# Which of the crystals that contain chlorine reaches the wanted minimum direct gap

Among 9 crystals that contain chlorine, one with a minimum direct gap of 7.4 eV (tolerance 0.1 eV) is wanted. Candidates are calculated singly with PBE0@PBE in GPAW. Before these calculations, all structures had been relaxed with PBE. The candidates and their known mean atomic masses are listed here.

| candidate | structure | mean atomic mass (u) |
|---|---|---|
| SrPbCl4 | R-3m | 72.8 |
| Li2HClO | Pnma | 13.3 |
| Cs2Zn2Br3Cl3 | P-6m2 | 74.3 |
| Li5AuCl6 | R3 | 37.0 |
| NaHClF | R3m | 19.6 |
| GaHgS2Cl | P2/m | 74.0 |
| Rb4AgCl5 | Immm | 62.7 |
| Rb5ICl4 | P4/mmm | 69.6 |
| LiCl | rock salt | 21.2 |

For crystals that contain chlorine, earlier results link a higher mean atomic mass to a smaller minimum direct gap in most cases. This trend guides which candidate is tried next.

Starting with Li5AuCl6, we obtain a minimum direct gap of 4.7 eV.

The result is below the target. We move to a lower mean atomic mass and try Li2HClO (13.3 u), which gives 7.6 eV.

Joining the last two results by a straight line gives a mean atomic mass of about 14.9 u. NaHClF, with 19.6 u, is nearest among those left and yields 6.9 eV.

Status: no hit. The results collected so far and the search rule narrow the mean atomic mass of the wanted crystal to between 13.3 u and 19.6 u. None of the candidates not yet run lies inside this window. The closest value was 7.6 eV, for Li2HClO.